This search looks through 12 crystals of two elements for a maximum zone-centre phonon frequency without LO shift of 1406.9 cm⁻¹, within 9.0 cm⁻¹. I ran PBE calculations in VASP for one candidate after another.

The volume per atom of each candidate is known from earlier calculations and is listed below.

| candidate | structure | volume per atom (Å³) |
|---|---|---|
| Fe3Si | Cu3Au type | 11.378 |
| RbF | zinc blende | 31.051 |
| NbAu | P4/mmm | 18.019 |
| Mg2Pt | antifluorite | 20.626 |
| Pd2Si | P6_3/mmc | 14.429 |
| Zr2Si | R-3m | 21.742 |
| BeAu2 | I4/mmm | 14.628 |
| Al3Pt2 | P-3m1 | 16.291 |
| ZnF2 | fluorite | 10.938 |
| BaSe | rock salt | 37.342 |
| LiC6 | P6/mmm | 8.642 |
| AlPt2 | I4/mmm | 14.924 |

To choose among the candidates, I rely on earlier results for crystals of two elements, which show that those with a larger volume per atom mostly have a lower maximum zone-centre phonon frequency without LO shift. I started with ZnF2 and obtained 342.3 cm⁻¹. The result is below the target. Next came LiC6, with a smaller volume per atom of 8.642 Å³, which gave 1404.2 cm⁻¹. This crystal is the one I was looking for.